Search over share of Mg replaced by Sb for a target lattice parameter a in MgSiN2 (Pna2_1)

This entry records the search for the share of Mg replaced by Sb at which the lattice parameter a of MgSiN2 (Pna2_1) reaches 5.290 Å, within 0.001 Å. Each run is an HSE06 calculation performed in the unnamed code. Calculations are available only at the following settings: 0, 6.25, 12.5 and 25 %.

At 6.25 %, the initial calculation yields 5.287 Å. This is below the target. Since a single run does not show which direction to take, a second run is made at 25 %. It gives 5.314 Å. With the target enclosed by the runs at 6.25 % and 25 %, the following calculation is made at the intermediate setting 12.5 %, giving 5.292 Å. The target of 5.290 Å is not reached within the tolerance at any available setting. It falls between the values obtained at 6.25 % and 12.5 %, which are neighbours in the list of settings. The setting 12.5 % gives the nearest value, 5.292 Å, and linear interpolation suggests about 10.0 % for the target.

The following table records every run discussed here, in the sequence of execution.

| share replaced (%) | a (Å) |
|---|---|
| 6.25 | 5.287 |
| 25 | 5.314 |
| 12.5 | 5.292 |